The aim is to identify, among 12 crystals that contain molybdenum, a crystal whose formation energy is -1.043 eV/atom within 0.030 eV/atom. Candidates are calculated sequentially with r2SCAN+D3(BJ), using GPAW. For each candidate, the mean atomic mass is known in advance. The values are as follows.

| candidate | structure | mean atomic mass (u) |
|---|---|---|
| MoSeS | P6_3mc | 69.0 |
| ReWMoS6 | Cm | 73.2 |
| W3MoTe3SeS4 | Pm | 103.1 |
| W3MoTeSe3S4 | Pm | 95.0 |
| TiMoTe4 | Pmn2_1 | 109.0 |
| TaMoS4 | P-3m1 | 67.5 |
| Mo2TeSe3 | P-3m1 | 92.7 |
| TaMoS4 | P-6m2 | 67.5 |
| NbW2MoS8 | P3m1 | 67.8 |
| Mo2Sn2Te5S3 | Pm | 97.0 |
| MoO2 | I4_1/amd | 42.6 |
| W2Mo2TeSe4S3 | Pm | 91.6 |

The selection relies on a trend seen in earlier results for crystals that contain molybdenum: a higher mean atomic mass mostly accompanies a higher formation energy. TiMoTe4 is calculated first. Its formation energy is -0.458 eV/atom. The result is too high. The next candidate therefore has a lower mean atomic mass: ReWMoS6, at 73.2 u, which gives -0.839 eV/atom. This is above the target, so a crystal with a lower mean atomic mass is taken next: TaMoS4 (P-3m1), with a mean atomic mass of 67.5 u. It gives -1.163 eV/atom. The last two results, taken on a straight line, reach the target at a mean atomic mass of approximately 69.6 u. The candidate closest to this value is MoSeS (69.0 u), for which the result is -0.911 eV/atom. As the result lies above the target, NbW2MoS8 is chosen next for its lower mean atomic mass of 67.8 u. It yields -1.083 eV/atom. With a target of -1.043 eV/atom, the search yields no match after five runs. The results and the guiding rule indicate a mean atomic mass between 67.8 u and 69.0 u for the wanted crystal, but the untried candidates all lie outside this interval. The result nearest to it was that of NbW2MoS8, -1.083 eV/atom.